Suppose we need the lattice parameter a of CsH (rock salt) to be 5.941 Å, to within 0.020 Å. At which share of Cs replaced by Rb does that happen? Calculations with PBEsol in VASP can tell us. Keep in mind that runs can only be done at the following settings: 0, 25, 50, 75 and 100 %.

To begin, a run at 50 % yields 6.121 Å.

Since the result is too high and a single run cannot show the direction, we try 100 % next, which gives 5.927 Å.

We are now within the tolerance, which ends the search after two runs.

For a finer answer, interpolation between the runs puts exactly 5.941 Å at roughly 96.4 %.